At what share of Si replaced by Sn does SiGe (zinc blende) reach a density of 5.32 g/cm³, within 0.07 g/cm³? I worked it out with PET-OMat-S calculations in UPET. My runs are limited to 0, 25, 50, 75 and 100 %, with nothing in between.

First I tried 0 %. That gives 3.81 g/cm³.

A run at one limit of the range gave a value that is too low. The search can only move inward from there. Next comes 50 %, with a result of 4.72 g/cm³.

A linear estimate from the last two runs gives roughly 83 %, so the next run was at 75 %, the closest I can do, with 5.04 g/cm³.

The straight line through the last two results hits the target around 97 %. The closest setting is 100 %, and that gives 5.30 g/cm³.

That meets the target within the tolerance, after four runs.